Here we have 8 crystals that contain zinc, and we want the one whose band gap is 1.52 eV, give or take 0.10 eV. The band gap of each candidate gets calculated with HSEsol in the unnamed plane-wave code, one after the other. For the structures, we used ones already relaxed with HSE06, a separate method from the one used here.

Already known for each candidate is its mean atomic mass, shown below.

| candidate | structure | mean atomic mass (u) |
|---|---|---|
| MgZn2Hg2Te5 | I-4m2 | 119.42 |
| Zn2GeSnAs4 | I-4 | 77.72 |
| ZnGeO3 | R-3 | 37.20 |
| MgZn3Se4 | Cc | 67.04 |
| Zn4CdTe4Se | Imm2 | 96.33 |
| ZnGeO3 | Pnma | 37.20 |
| MgZn3Se4 | Cm | 67.04 |
| MgZn3Se4 | Pm | 67.04 |

Earlier results for crystals that contain zinc show that those with a higher mean atomic mass mostly have a smaller band gap, so we use that to choose. We start with ZnGeO3 (Pnma), whose band gap comes out as 3.95 eV. That is too high, so a crystal with a higher mean atomic mass comes next: Zn4CdTe4Se, with a mean atomic mass of 96.33 u. It gives 1.81 eV. The value is too high. A crystal with a higher mean atomic mass is taken next, MgZn2Hg2Te5 (119.42 u), and gives 1.05 eV. So this is where the search ends up after three runs. From the results so far and the rule we used to steer it, the crystal we want should have a mean atomic mass between 96.33 u and 119.42 u, with 1.52 eV as the goal. None of the candidates we haven't tried yet falls inside that range. The closest result was for Zn4CdTe4Se, at 1.81 eV.